Which of 10 crystals that contain selenium has a maximum zone-centre phonon frequency without LO shift of 979.0 cm⁻¹, within 9.0 cm⁻¹? To answer this, the maximum zone-centre phonon frequency without LO shift is calculated for one candidate at a time with SevenNet-l3i5 in SevenNet 0.13.0. Values of the mean nearest-neighbour distance for all candidates, obtained in earlier calculations, are collected in the table below.

| candidate | structure | mean nearest-neighbour distance (Å) |
|---|---|---|
| Nb6PbSe16 | Amm2 | 2.542 |
| Mo4SeS7 | R3m | 2.429 |
| CdPbSe2 | R-3m | 2.945 |
| Mg5Zn2Se7 | Immm | 2.721 |
| CdHgTeSe | Pmm2 | 2.758 |
| InBSeF4 | F-43m | 1.901 |
| MnCdTeSe | Cm | 2.644 |
| Ti2SnPbSe6 | P4/mmm | 2.700 |
| In3AgAs2Se2 | P-4m2 | 2.670 |
| MgHgSe2 | R3m | 2.644 |

In earlier results for crystals that contain selenium, a lower maximum zone-centre phonon frequency without LO shift was mostly found where the mean nearest-neighbour distance was larger. This relation, limited to crystals that contain selenium, is used to select candidates. The search starts with Ti2SnPbSe6, which gives 241.5 cm⁻¹. Since the result falls short of the target, Mo4SeS7 is chosen next for its smaller mean nearest-neighbour distance of 2.429 Å. Its value is 390.1 cm⁻¹. The value is too low. A crystal with a smaller mean nearest-neighbour distance is taken next, InBSeF4 (1.901 Å), and gives 984.3 cm⁻¹. This is the crystal sought, as its value is close enough to 979.0 cm⁻¹.